The task for Ba2ZrPbO6 (Fm-3m) is to find the biaxial strain in the (111) plane that brings its strain normal to the plane to 0.57 %, within 0.10 %, using PBEsol calculations in VASP. Only -1.5, -0.75, +0.75 and +1.5 % are available as settings for the runs.

A first run is made at +1.5 % and gives −1.15 %. Because a crystal that is stretched in a plane usually gets thinner across it, a value that is too low means stepping toward −0.75 %. Result: 0.61 %.

Close enough to 0.57 %. Done after two runs. Exactly 0.57 % would correspond to about −0.699 %, interpolated between runs.